Among 15 films with (110) faces, one with an electron affinity of 4.6 eV within 0.1 eV is searched for. Each candidate is calculated in turn with PBE using GPAW 26.7.0. From previous calculations, the band gap is available for each candidate. These values are given below.

```
candidate        crystal structure                     film  band gap (eV)
Sc2Al2InN5(110)               C2/m                    8.8 Å            0.6
LiI(110)                 rock salt                    4.3 Å            3.9
ZrO2(110)                 I4_1/amd                    4.3 Å            2.7
VCrO4(110)                  I4_1md                    4.6 Å            0.4
MgSnPb4S6(110)                P2/m                    7.2 Å            1.4
PbS(110)                 rock salt                    4.3 Å            1.8
GeSn(110)              zinc blende          6.6 Å, H-capped            0.9
K2BrCl(110)                 P4/mmm                    6.6 Å            4.6
RbNaICl(110)                  P4mm                    9.7 Å            3.9
SiGe(110)                     Imm2          3.4 Å, H-capped            1.9
NaS2(110)                    I-42d                    6.9 Å            2.0
Na2Te(110)            antifluorite                   10.4 Å            2.1
BaS(110)                 rock salt                   11.4 Å            1.7
HgTe(110)                        –  14 Å, Te at the surface            0.3
InAs(110)              zinc blende                    6.6 Å            0.5
```

Among films with (110) faces, a larger band gap has mostly been found together with a smaller electron affinity in earlier calculations, and the search is guided accordingly.

The search starts with Sc2Al2InN5(110), for which 2.8 eV is obtained. Since the value is too low, HgTe(110) is calculated next for its smaller band gap of 0.3 eV. The result is 4.6 eV. With two runs made in total, this crystal is identified as the one sought.